### Maximum instantaneous d-shell moment of crystals of three elements: locating a target value

Task: find, among 10 crystals of three elements, a crystal whose maximum instantaneous d-shell moment is 1.780 μB (tolerance 0.050 μB). Method: PBEsol+DMFT, program: w2dynamics 1.1.5 on the bands of Quantum ESPRESSO 7.5, one candidate per run. The structures used here are those relaxed with r2SCAN. The calculations assume a paramagnet at 600 K.

The table gives the maximum lasting d-shell moment of the candidates, taken from earlier calculations.

| candidate | structure | max. lasting moment of a d shell (μB) |
|---|---|---|
| TiTaRu2 | Heusler | 0.1 |
| BaRu2As2 | I4/mmm | 0.0 |
| TiGa5Fe2 | I4/mmm | 1.7 |
| NiSiGe | half-Heusler | 0.0 |
| NbPt2Mo5 | P-4m2 | 0.2 |
| Al7Ni5Pt2 | P2/m | 0.0 |
| MoBiF6 | R-3 | 2.9 |
| TiWSi4 | F222 | 0.1 |
| PdPtTe4 | P-3m1 | 0.0 |
| V6CN2 | P-31m | 0.1 |

The choice is guided by earlier results for crystals of three elements: in these, a larger maximum lasting d-shell moment mostly comes with a larger maximum instantaneous d-shell moment. TiTaRu2 is calculated first and gives 1.569 μB. Too low. Next is a crystal with a larger maximum lasting d-shell moment, namely NbPt2Mo5 (0.2 μB), which gives 1.784 μB. This crystal meets the target 1.780 μB within the tolerance, so it is the one sought. The search ends after two runs.